I want the biaxial strain in the (001) plane at which Si4Ge3SnC2 (Cm) has a volume per atom of 17.99 Å³, to within 0.04 Å³. To find it, I run GFN1-xTB calculations in tblite. I can only carry out calculations at -2, -1, 0, +1 and +2 % and at no other setting.

I start at 0 %, which gives 18.19 Å³. With the value too high, I use the fact that stretching a crystal usually gives it more volume and pick -1 % next. This gives 17.99 Å³. The result lies within the tolerance, and I end the search.